**Selection of a crystal by minimum direct gap from crystals of space group Cmcm**

This search looked for a crystal among 13 crystals of space group Cmcm whose minimum direct gap came to 5.46 eV within 0.20 eV, calculating each candidate in turn with HSE06 in VASP. Before these calculations, all structures had been relaxed using PBEsol.

The known values of mean atomic mass for the candidates were:

```
candidate,mean atomic mass (u)
AgBF4,32.45
AgH2ClO,32.27
LiTaO3,47.18
SrZrO3,45.37
TlPbI3,158.46
KH2ClO,18.51
NaH2ClO,15.29
Rb2PbO3,71.02
K2PbO3,55.57
LiH2ClO,12.08
Li4GeO4,18.27
CsCuO,70.82
Na2CuP,35.12
```

The choice of candidates followed earlier results for crystals of space group Cmcm, in which a higher mean atomic mass mostly came with a smaller minimum direct gap. First, SrZrO3 was calculated, giving 5.17 eV. The result fell short of the target, and Na2CuP, whose mean atomic mass was 35.12 u, was chosen for its lower mean atomic mass. It gave 1.47 eV. With Na2CuP, the result went the wrong way despite the rule of thumb, which showed that the mean atomic mass alone did not settle the matter. The search was continued. Since the value was below the target, the search moved to a lower mean atomic mass with LiH2ClO, at 12.08 u, which gave 7.18 eV. A linear estimate from the last two results placed the target near a mean atomic mass of 19.02 u. The closest remaining candidate was KH2ClO, at 18.51 u, which gave 6.60 eV. The value lay above the target. AgBF4, with a higher mean atomic mass of 32.45 u, was calculated next and gave 5.36 eV. This crystal was the one sought, and no further candidates were examined.